Using VASP 6.6.1 with PBEsol, I searched for the biaxial strain in the (0001) plane at which the in-plane stress of GaInSbP (R3m) comes to -1.1 GPa, within 0.2 GPa. The runs are limited to the following settings: -1.5, -0.75, +0.75 and +1.5 %.

Starting at -1.5 % gives -2.0 GPa. More stretching needs more tensile stress. Given that the value is too low, -0.75 % is the sensible next setting, and it gives -1.0 GPa. Close enough to the target of -1.1 GPa. Done after two runs. If one wanted exactly -1.1 GPa, interpolation points to about -0.825 %.